Our target is an effective hole mass of 0.23 mₑ for GeSe (single layer), with a tolerance of 0.01 mₑ. The quantity to vary is the biaxial strain in its plane. Calculations are done with WC in FLEUR MaX-R8.1. Before these calculations, all structures had been relaxed with PBE. Runs are possible only at the settings 0, +0.75, +1.5 and +3 %.

At 0 %, the calculation gives 0.20 mₑ.

A first result below the target at the outermost setting leaves only one direction open. The search therefore turns to +0.75 % and finds 0.23 mₑ. We are done. The setting +0.75 % gives 0.23 mₑ, which meets the target of 0.23 mₑ. In total we needed two runs.